Tuning the mean nearest-neighbour distance of Ge (P6_3/mmc) through the biaxial strain in the (0001) plane

The question is at what biaxial strain in the (0001) plane the mean nearest-neighbour distance of Ge (P6_3/mmc) equals 2.4368 Å, give or take 0.0008 Å. Each run is a Tersoff calculation in LAMMPS 22 Jul 2025. Only a fixed set of settings can be run here: -0.75, 0, +0.75 and +1.5 %.

The search begins at 0 %, with a result of 2.4494 Å. The value so far is too high. Since stretching a crystal usually moves its atoms apart, the next setting to try is -0.75 %. It gives 2.4369 Å. Close enough to the target of 2.4368 Å. The search ends after two runs.